**TiN (rock salt): finding the biaxial strain in the (001) plane that gives a chosen Fermi velocity**

The aim here is to find the biaxial strain in the (001) plane that gives TiN (rock salt) a Fermi velocity of 7.404 ×10⁵ m/s, within 0.020 ×10⁵ m/s. I ran the calculations with PBEsol in Quantum ESPRESSO. The available settings are -1.5, -0.75, 0, +0.75 and +1.5 %. No runs are possible between or beyond these values.

The first run, at 0 %, gave 7.316 ×10⁵ m/s. The result lies below the target, but one run says nothing about the direction, so I added a run at −1.5 %. That gave 7.477 ×10⁵ m/s. A linear estimate from the last two runs points to about −0.82 %. I used −0.75 %, the closest available setting, and it gave 7.394 ×10⁵ m/s. Since this lies within the tolerance, no further runs were needed. The search took three runs in total.